This section determines the biaxial strain in the (100) plane at which the density of Sr3Zr3Co2Ni2 (Cm) reaches 5.36 g/cm³, within 0.01 g/cm³, using PET-OMat-S calculations in UPET. Runs can be carried out at -0.5, 0, +0.5 and +1 %, and at no other setting.

The search begins at 0 %, where the result is 5.39 g/cm³. It is known that stretching a crystal usually lowers its density. As the result so far is too high, the search moves to +1 %, where the value is 5.32 g/cm³. Following a straight line through the two latest results leads to about +0.43 %. The nearest setting, +0.5 %, produces 5.36 g/cm³. With 5.36 g/cm³ at +0.5 %, the target of 5.36 g/cm³ is reached after three runs.

The table below collects the runs described above in chronological order.

```
strain (%),density (g/cm³)
0,5.39
1,5.32
0.5,5.36
```